The task is to find the biaxial strain in the (001) plane at which Sr2MoO4 (I4/mmm) has a strain normal to the plane of −1.17 %, allowing a deviation of 0.20 %. To do so, we perform calculations with PET-OMAD-S in UPET 0.3.1. It should be kept in mind that runs are possible at -3, -1.5, +1.5 and +3 % and at no other settings.

The first run, at −1.5 %, gives 1.10 %. Our result is too high, and we use what is known to decide the next step. As a crystal that is stretched in a plane usually gets thinner across it, the appropriate setting is +1.5 %. With it we obtain −1.15 %. With this result the target is met within the tolerance. In total the search required two runs.